The target is a lattice parameter a of 5.870 Å ± 0.020 Å for CdCu2SnSe4 (I-42m). The share of Se replaced by S is varied, and each setting is evaluated with MACE-MPA-0 in MACE. Of all conceivable settings, runs are possible only at 0, 25, 50, 75 and 100 %.

The first setting tested was 50 %, giving 5.753 Å. The value falls short of the target, and with a single point the direction of change is unknown. A second calculation at 75 % gave 5.698 Å.

The step was in the wrong direction. A run at 25 %, on the other side, resulted in 5.833 Å. Joining the last two results by a straight line puts the target at roughly 11 %. At 0 %, the nearest available setting, the result was 5.908 Å. Between 0 % and 25 %, two adjacent settings, the target of 5.870 Å is crossed, but neither result is close enough to it. The nearest value is 5.833 Å, for 25 %. By linear interpolation, the target would be reached at about 13 %.

All runs described above are listed in the following table in the order in which they were carried out.

```
share replaced (%)  a (Å)
50                  5.753
75                  5.698
25                  5.833
0                   5.908
```